Using PBEsol in GPAW, the formation energy of 10 crystals of space group R-3m that contain niobium is calculated one at a time until one comes to 0.515 eV/atom, within 0.040 eV/atom.

Here is the volume per atom of each candidate, as known from earlier calculations:

```
candidate,volume per atom (Å³)
NbCu,14.89
Nb2SiC,13.89
ZrNbO4,10.40
TiNbH4,7.33
TiNbGe2,17.15
Nb2CoNiSi2,15.06
TiNbC2,10.46
HfNbC2,11.59
YNb,22.35
ZrNbC2,11.75
```

In earlier results for crystals of space group R-3m that contain niobium, the ones with a larger volume per atom were mostly also the ones with a higher formation energy, and that guided the order of the search.

The first candidate was ZrNbO4, with a formation energy of -2.950 eV/atom.

Too low, so the search moved to a larger volume per atom. The next candidate, YNb with 22.35 Å³, gave 0.495 eV/atom.

That matches the target of 0.515 eV/atom within the tolerance, so this is the crystal I was looking for. It took two runs to find it.